Finding the strain along [0001] under uniaxial stress that gives AlAg (WC type) the maximum zone-centre phonon frequency without LO shift we want

Suppose we want the maximum zone-centre phonon frequency without LO shift of AlAg (WC type) to be 225.3 cm⁻¹, give or take 1.0 cm⁻¹. What strain along [0001] under uniaxial stress is needed? Calculations with SevenNet-0, using SevenNet 0.13.0, will tell us. Runs are possible at 0, +0.8, +1.6 and +2.4 %, and at no other settings in between or beyond these.

We begin at +0.8 %, which gives 240.2 cm⁻¹. This is above the target. To see which way to move, we need a second run, so we try 0 % and get 247.4 cm⁻¹. A linear estimate from the last two runs points to about +2.46 %. The nearest setting we can use is +2.4 %, and it gives 225.8 cm⁻¹. That falls within the tolerance, and the search is complete.